## Progress report: biaxial strain in the (001) plane and the in-plane stress of Ca2ScVO6 (I4/m)

The question for Ca2ScVO6 (I4/m) is at which biaxial strain in the (001) plane its in-plane stress reaches 5.095 GPa, within 0.500 GPa. I am answering it with PBE calculations in Quantum ESPRESSO 7.5. Runs are possible only at -2, -1, +1 and +2 %, so the answer has to come from these settings.

At +1 % I get 2.513 GPa. The value so far was too low. Since more stretching needs more tensile stress, I moved to +2 %, on the side this points to, and obtained 4.865 GPa. That is close enough to the target of 5.095 GPa, and the search ends here.